Let me now determine at which pressure the lattice parameter c of AlN (wurtzite) equals 4.960 Å to within 0.007 Å. I calculate it with PET-OMat-S, running UPET 0.3.1. For this question I work with the settings 0, 2, 4 and 8 GPa only, because those are the ones at which a run can be done.

I begin at 0 GPa, which gives 5.012 Å. The value so far is too high. Since pressure usually shortens the lattice parameters, I move to 4 GPa, which gives 4.974 Å.

That moved in the right direction, though not far enough. The next run is at 8 GPa, further on, and gives 4.939 Å. The search stops here without success. The results for 4 GPa and 8 GPa enclose 4.960 Å, but both fall outside the tolerance. Of the two, 4 GPa comes closest with 4.974 Å. A linear estimate between them gives about 5.6 GPa.

The next table gathers the runs described so far, listed in the order I ran them.

```
pressure (GPa)  c (Å)
0               5.012
4               4.974
8               4.939
```